### On finding a specified maximum zone-centre phonon frequency without LO shift among crystals that contain phosphorus

The question is which of 10 crystals that contain phosphorus has a maximum zone-centre phonon frequency without LO shift of 357.67 cm⁻¹, within 10.00 cm⁻¹. The maximum zone-centre phonon frequency without LO shift is calculated for one candidate at a time with PET-OMAD-S in UPET 0.3.1.

Values of the bulk modulus are available for every candidate from prior calculations. They are given in the table.

```
candidate,structure,bulk modulus (GPa)
AlIn2As2P,I-4m2,62
Sc2Zn2P2C,P-6m2,98
Hf2Si2PI,P4mm,59
Ga3Sb2P,Imm2,56
AlIn4AsP4,R3m,64
Ta2Nb4AsP5,Imm2,181
Al2InP3,Imm2,76
Al5SbAs2P2,I-4m2,70
In3BP4,R3m,73
Al6As5P,Cm,70
```

The selection relies on a trend found earlier for crystals that contain phosphorus: a higher bulk modulus mostly accompanies a higher maximum zone-centre phonon frequency without LO shift. Al5SbAs2P2 is calculated first and gives 418.17 cm⁻¹. This is too high, so a crystal with a lower bulk modulus is taken next: Ga3Sb2P, with a bulk modulus of 56 GPa. It gives 340.21 cm⁻¹. A linear estimate from the last two results puts the target near a bulk modulus of 59 GPa. The closest remaining candidate is Hf2Si2PI, with 59 GPa, which yields 357.88 cm⁻¹. This is the crystal that was looked for, and the search stops here.